Target: a volume per atom of 10.29 Å³ for TiGeO4 (Pmmm), within 0.01 Å³, to be reached by adjusting the strain along [100] under uniaxial stress. Runs use PBE in VASP 6.6.1. We can run at -2, -1, 0, +1 and +2 %, nothing in between.

Starting at -2 %: 10.19 Å³. Stretching a crystal usually gives it more volume. With the current value too low, that points to -1 %, which gives 10.23 Å³. Not far enough yet. The next run, further along at +1 %, gives 10.29 Å³. The run at +1 % gives 10.29 Å³, which meets the target. Total: three runs.